## Screening crystals that contain scandium for a target band gap

Which of 14 crystals that contain scandium has a band gap of 0.56 eV, within 0.07 eV? We calculate the band gap for one candidate at a time with PBE in FLEUR. A relaxation with PBEsol precedes these calculations and supplies the crystal structures. The table below lists the known mean atomic mass for every candidate.

| candidate | structure | mean atomic mass (u) |
|---|---|---|
| MgSc2O4 | R3m | 25.46 |
| ScMnCoMo | P4mm | 63.69 |
| YScInN3 | Cmmm | 48.45 |
| ScVZn2 | P4/mmm | 56.66 |
| ScAlInN3 | Cm | 38.13 |
| Sc2InN3 | P2_1/m | 41.13 |
| ScZn3 | P6_3/mmc | 60.27 |
| Sc3GaN | Pm-3m | 43.72 |
| ScP2 | P6/mmm | 35.63 |
| YScGaN3 | P3m1 | 40.93 |
| YScGaN3 | Cmmm | 40.93 |
| MgScInC2 | P-4m2 | 41.62 |
| Sc2GaN3 | C2/m | 33.61 |
| MgSc6CdC2 | Fm-3m | 43.05 |

Earlier results for crystals that contain scandium show that those with a higher mean atomic mass mostly have a smaller band gap. This guides the choice of the next candidate.

A calculation on MgSc2O4 opens the search and returns 2.97 eV. The result lies above the target. We move to a higher mean atomic mass and take ScVZn2 (56.66 u), which yields 0.00 eV. We next calculate YScInN3, whose mean atomic mass of 48.45 u lies nearest to the estimate of about 50.78 u from a straight line through the last two results. It gives 0.58 eV. This crystal is the one the search looks for, so the search ends here.